### Selecting among crystals that contain gallium by minimum direct gap

Which of 12 crystals that contain gallium has a minimum direct gap of 3.564 eV, within 0.100 eV? To answer this, the minimum direct gap is calculated with LDA in GPAW 26.7.0 for one candidate after another. The calculations were performed on crystal structures previously relaxed with HSE06.

The following table gives the mean atomic mass of every candidate. These values are known beforehand.

```
candidate,mean atomic mass (u)
GaCd2AuS4 (I-42m),77.5
RbGaSbH (P3m1),69.5
GaAlSb2 (P3m1),85.1
ZnGa2O4 (spinel),38.4
GaAlAs2 (P3m1),61.6
GaBN2 (P-4m2),27.1
GaCuS2 (R-3m),49.3
GaAlP2 (P3m1),39.7
Al2Ga3As5 (Imm2),63.8
Ga3SbN2 (Cmc2_1),59.8
GaSiO3 (P-31m),29.2
Ga3AsN2 (Cmc2_1),52.0
```

Since earlier results for crystals that contain gallium mostly pair a higher mean atomic mass with a smaller minimum direct gap, the mean atomic mass of each candidate serves as a guide to its minimum direct gap.

The first candidate is GaCuS2, and its minimum direct gap comes out at 1.322 eV. Since the value is too low, the next choice is GaBN2, with a lower mean atomic mass of 27.1 u. The result is 3.574 eV. This crystal meets the requirement, and the search ends here.